To find a crystal among 12 crystals of two elements whose mean nearest-neighbour distance equals 3.2732 Å within 0.0500 Å, we calculated the mean nearest-neighbour distance candidate by candidate using PET-MAD-S 1.6 in UPET.

For all candidates, the mean atomic mass is available in advance and is summarized below.

```
candidate	structure	mean atomic mass (u)
TiPd	Pmma	77
SiSn	rock salt	73
LaMg2	cubic Laves	63
GeF2	P2_12_12_1	37
MoP	P6_3/mmc	63
V2N	CdI2 type	39
Zn3P2	P-3m1	52
As2O3	P-3m1	40
CaHg5	F-43m	174
Ga2S3	R-3c	47
Cu3N	ReO3 type	51
Cu3W4	P6/mmm	132
```

For crystals of two elements, a higher mean atomic mass has mostly been found alongside a larger mean nearest-neighbour distance in earlier results, which informed the order in which candidates were examined. We began with Zn3P2, for which the calculation yields 2.4628 Å. This is below the target, so we turned to a crystal with a higher mean atomic mass, namely TiPd (77 u), which gives 2.7292 Å. A straight line through the last two results puts the target at a mean atomic mass of about 128 u. Of the candidates left, Cu3W4 comes nearest, with 132 u. It gives 2.4982 Å. Unexpectedly in light of the rule of thumb, Cu3W4 brings the value further from the target, implying that more than the mean atomic mass is involved. We then continued the search. As the value lies below the target, the search continued with CaHg5, which has a higher mean atomic mass of 174 u and gives 3.2254 Å. Its value matches the target of 3.2732 Å within the tolerance, so this is the crystal that was sought.